### Matching a target density within crystals that contain scandium

The search looks among 8 crystals that contain scandium for one with a density of 4.610 g/cm³, to within 0.100 g/cm³. Candidates are calculated one after the other with PBE in VASP.

Already available for all candidates is the mean atomic mass, listed here:

\begin{tabular}{lrr}
\hline
candidate & structure & mean atomic mass (u) \\
\hline
CaSc2 & rutile & 43.33 \\
Sc3W & P6\_3/mmc & 79.68 \\
K3ScBr6 & Fm-3m & 64.17 \\
Sc3ZrF2 & P4mm & 44.01 \\
ScSi & R-3m & 36.52 \\
Sc2As3Se3 & P-6m2 & 68.95 \\
ScSb3S & R3 & 88.46 \\
LaScAs2 & R-3m & 83.43 \\
\hline
\end{tabular}

Earlier results for crystals that contain scandium show that those with a higher mean atomic mass mostly have a higher density. This guides the choice of the next candidate.

The search starts with Sc3W, whose density comes out as 6.392 g/cm³.

Since the value is too high, the search turns to a lower mean atomic mass, choosing K3ScBr6 (64.17 u). It gives 2.774 g/cm³.

By a linear estimate from the last two results, the target lies near a mean atomic mass of 72.04 u. The closest remaining candidate is Sc2As3Se3 (68.95 u), which gives 4.561 g/cm³.

Since the value is within the tolerance, this crystal is the answer, and no further crystals need to be checked.